Which of 12 crystals of space group P3m1 has a band gap of 0.47 eV, within 0.08 eV? The search answers this by calculating one candidate at a time with MS2 in GPAW. The table shows the mean nearest-neighbour distance for each candidate. These values were obtained in earlier calculations.

| candidate | mean nearest-neighbour distance (Å) |
|---|---|
| Zn3Te2Se | 2.5350 |
| AlCuNF | 1.8437 |
| Al3AsP2 | 2.3836 |
| Al2AsP | 2.3969 |
| AlGa2AsP2 | 2.3905 |
| GaBN2 | 1.6556 |
| SiGe2Sn | 2.4776 |
| Al2InAsP2 | 2.4297 |
| Hg3Te2Se | 2.7431 |
| BaGaGeH | 2.1663 |
| Al2GaAs3 | 2.4596 |
| LaAlAsP | 2.5531 |

Among crystals of space group P3m1, a larger mean nearest-neighbour distance mostly goes with a smaller band gap. The search uses this to pick candidates.

The first candidate is GaBN2. Its band gap comes out as 3.13 eV. The result is too high. So the search turns to a larger mean nearest-neighbour distance. The choice is Zn3Te2Se, at 2.5350 Å. Its result is 0.95 eV. A linear estimate gives about 2.7286 Å for the mean nearest-neighbour distance. Among the remaining crystals, Hg3Te2Se at 2.7431 Å is nearest. It gives 0.00 eV. The last two results define a straight line. It reaches the target at a mean nearest-neighbour distance of about 2.6401 Å. LaAlAsP is nearest among those left, at 2.5531 Å, and it gives 0.51 eV. The result matches the target of 0.47 eV within the tolerance. The search ends with this crystal.